For Ni3Sn2Sb2 (C2/m), the strain along [001] under uniaxial stress is varied until the uniaxial stress equals -2.7 GPa within 0.4 GPa. Each run is an LDA calculation in the unnamed plane-wave code. The set of permitted settings is -3, -1.5, +1.5 and +3 %. Runs outside this set are not possible.

Starting at +1.5 %, the calculation gives 1.7 GPa. More stretching needs more tensile stress. With the value too high, this points to -3 % as the next setting. Result: -4.0 GPa.

Drawing a straight line through the last two points puts the target near -2.0 %. The run at -1.5 %, the closest available setting, gives -1.9 GPa. The results for the adjacent settings -3 % and -1.5 % enclose -2.7 GPa, yet each lies outside the tolerance. The closest result belongs to -1.5 % and amounts to -1.9 GPa. Joining the two results by a straight line gives an estimate of about -2.1 % for the target.